### Determination of the share of Cl replaced by Br at which Rb2TeCl6 (Fm-3m) attains a target band gap

It was to be determined at which share of Cl replaced by Br the band gap of Rb2TeCl6 (Fm-3m) comes to 1.44 eV within 0.02 eV. Calculations were performed with SIESTA at the LDA level. For this search, computations are limited to the settings 0, 16.7, 50, 83.3 and 100 %.

The search was started at 16.7 %. The result was 1.84 eV. With the value above the target and only one run available, a second point was required. At 50 %, 1.59 eV was obtained. The last two results, joined by a straight line, place the target at about 70 %. At 83.3 %, the nearest setting available, 1.49 eV was obtained. A linear estimate from the two most recent runs gives about 100 %. Since 100 % is the nearest available setting, it was used. The result was 1.44 eV. The target of 1.44 eV is thus met within the tolerance, and the search is ended after four runs.